# Finding the biaxial strain in the (111) plane at which WO3 (ReO3 type) attains a chosen maximum zone-centre phonon frequency without LO shift

The aim here is to find at which biaxial strain in the (111) plane the maximum zone-centre phonon frequency without LO shift of WO3 (ReO3 type) comes to 576 cm⁻¹, within 1 cm⁻¹. I answer this with PBEsol calculations in VASP 6.6.1. Calculations can be carried out only at the following settings: 0, +1.2, +2.4 and +3.6 %.

The initial calculation at 0 % resulted in 583 cm⁻¹. Starting from an extreme setting gave a value that was too high. With every remaining setting on one side, +1.2 % was tried next, and the result was 580 cm⁻¹. The last two runs, joined by a straight line, point to about +2.8 %. At +2.4 %, the closest available setting, I obtained 576 cm⁻¹. The result agrees with the target within the tolerance, and the search was complete after three runs.